Runs with PBE+D3(BJ) in GPAW search for the pressure that brings the density of WPF (P-6m2) to 8.97 g/cm³, within 0.02 g/cm³. The available settings are 0, 1, 2 and 3 GPa, and nothing in between can be run.

Run one: 0 GPa, giving 8.80 g/cm³.

So far the result is too low, and pressure raises the density. That points to 1 GPa, which gives 8.96 g/cm³.

Close enough to 8.97 g/cm³. The search stops after two runs.